### Finding the biaxial strain in the (001) plane that gives CsCdCl3 (cubic perovskite) a target band gap

Task: find the biaxial strain in the (001) plane at which the band gap of CsCdCl3 (cubic perovskite) reaches 2.455 eV, within 0.010 eV. Each run calculates the band gap with r2SCAN in GPAW. Runs are possible only at 0, +1.5, +3 and +4.5 %.

The search starts at +1.5 % with a result of 2.381 eV. The value is too low. With only one run the direction is unknown, so the next run probes +4.5 % and gives 2.265 eV. The linear estimate from the last two runs is about -0.4 %. The next run uses the nearest available setting, 0 %, and gives 2.457 eV. The tolerance is met, which completes the search after three runs.